Search for a target minimum direct gap among crystals that contain gallium

We search 9 crystals that contain gallium for a minimum direct gap of 1.273 eV, allowing a tolerance of 0.030 eV. Each candidate is treated individually with CP2K at the PBE level. Earlier calculations provide the formation energy for every candidate, as summarised in the following table.

| candidate | formation energy (eV/atom) |
|---|---|
| Y5GaN6 (Cm) | −1.39 |
| AlGaWO6 (P-42_1m) | −2.28 |
| VGaSb4S10 (Cm) | −0.31 |
| ScGa2InN4 (R3m) | −0.33 |
| Ga2S3 (Cc) | −0.70 |
| AlGa3AsP3 (Amm2) | −0.47 |
| GaInP2 (R3m) | −0.34 |
| Lu3GaO6 (R3) | −3.03 |
| AlGaCu2S4 (P-3m1) | −0.59 |

For crystals that contain gallium, prior data suggest that the formation energy and the minimum direct gap move in opposite directions: a higher formation energy mostly coincides with a smaller minimum direct gap. This relation is used to guide the search.

The initial candidate, GaInP2, returns a minimum direct gap of 0.466 eV.

This result is too low, so a crystal with a lower formation energy is chosen next: Y5GaN6, with a formation energy of −1.39 eV/atom. It gives 0.996 eV.

With the result too low, AlGaWO6 is selected for its lower formation energy (−2.28 eV/atom). Its calculated value is 1.288 eV.

Its result meets the target of 1.273 eV, so this is the crystal that was looked for.